### Finding the pressure that gives CdTe (zinc blende) a set density

This section looks at the density of CdTe (zinc blende). We look for the pressure where it equals 5.967 g/cm³, within 0.020 g/cm³. All runs use r2SCAN+rVV10 in VASP. The runs are limited to 0, 1, 2 and 4 GPa.

We start at 1 GPa. The result is 5.856 g/cm³. It is known that pressure raises the density. The current value is too low, so the next setting was 4 GPa. This run gave 6.195 g/cm³. We draw a straight line through the last two results. It meets the target at about 2.0 GPa. So we run at 2 GPa, the closest available setting, and get 5.977 g/cm³. This is within the tolerance of the target, so the search ends.